The question is at which strain along [0001] under uniaxial stress the volume per atom of SiGe (P3m1) reaches 21.647 Å³, within 0.020 Å³. Calculations with PBEsol in GPAW answer it. The calculations cover only the settings -0.75, 0, +0.75 and +1.5 %.

The first setting is -0.75 %. It gives 21.312 Å³. The next run uses 0 % and gives 21.434 Å³. This choice follows from the last result, which was too low, and from the fact that stretching a crystal usually gives it more volume. By a linear estimate from the last two runs, the target lies at about +1.31 %. The next run is at +1.5 %, the closest setting. It gives 21.661 Å³. This lies close enough to the target of 21.647 Å³. The search stops after three runs.